Using SevenNet-0 in SevenNet 0.13.0, we go through 14 crystals that contain nitrogen one at a time, looking for an elastic constant C11 of 359 GPa within 7 GPa.

The table lists the volume per atom of each candidate, as known from earlier calculations.

```
candidate   structure  volume per atom (Å³)
SiGe4SnN8         R3m                10.509
Nb2CN          P4/mmm                11.186
HfTi2Nb2N5        R3m                10.624
Nb6CN2          P-31m                14.024
ZrHfTi2N4        P4mm                10.896
Sc3TiN4         Pm-3m                11.001
HfTi2N3         P-3m1                10.326
ZrMoCN            R3m                11.247
Ti2NbN3         P-3m1                10.133
YScAlN3          P3m1                11.603
Hf5CN4           R-3m                11.854
Nb2CrWN4        P-3m1                10.459
ScAl2N3         I-4m2                11.877
CdSiSbN          P3m1                20.999
```

For crystals that contain nitrogen, earlier results suggest a simple rule: a larger volume per atom mostly means a lower elastic constant C11. We follow it here. Starting with HfTi2Nb2N5, we get 396 GPa. Since the result is above the target, we pick YScAlN3, with a larger volume per atom of 11.603 Å³. Result: 304 GPa. By a linear estimate, the target should sit at a volume per atom near 11.018 Å³. So we try Sc3TiN4, whose volume per atom of 11.001 Å³ is closest, and obtain 360 GPa. That matches 359 GPa within the tolerance, so this crystal is our answer.